## Search among crystals of four elements for a chosen effective electron mass

Among 8 crystals of four elements, one is sought whose effective electron mass lies within 0.02 mₑ of 0.60 mₑ. Candidates are calculated one after the other, using PBEsol in FLEUR.

The table lists the band gap of each candidate, taken from earlier calculations.

```
candidate  structure  band gap (eV)
Ba2SrSO6       Fm-3m          3.631
LuMgAlO4        I4mm          1.546
YScGaN3         Imm2          0.869
NaLaTi2O6     P4/mmm          1.954
LiRePb2O6      Fm-3m          1.248
ScBiSeO2        I4mm          1.327
Lu2InSbO6         R3          2.209
Sr2HfPbO6     P4/mmm          0.718
```

Earlier results for crystals of four elements show that a larger band gap mostly goes with a larger effective electron mass. This guides the choice of candidates. The search starts with YScGaN3. The result is 0.34 mₑ. This is too low. A crystal with a larger band gap is next: ScBiSeO2, with 1.327 eV. It gives 0.33 mₑ. ScBiSeO2 did not behave as the rule of thumb expects. Its result went further from the target. So the band gap alone does not decide. Since the value is below the target, the next choice is NaLaTi2O6, whose band gap is larger at 1.954 eV. The result is 0.60 mₑ. The crystal meets the target. No further candidates are needed.